The question is which strain along [001] under uniaxial stress gives AlN (zinc blende) a transverse strain of -0.467 %, with a tolerance of 0.090 %. Runs with MEAM in LAMMPS settle it. We can run the calculation only at -2, -1, +1 and +2 %.

We begin at -1 % and obtain 0.432 %. So far the value is too high. Given that a crystal that is stretched in one direction usually shrinks across it, the search turns to +1 %, where the calculation yields -0.418 %. The value falls within the tolerance, which concludes the search.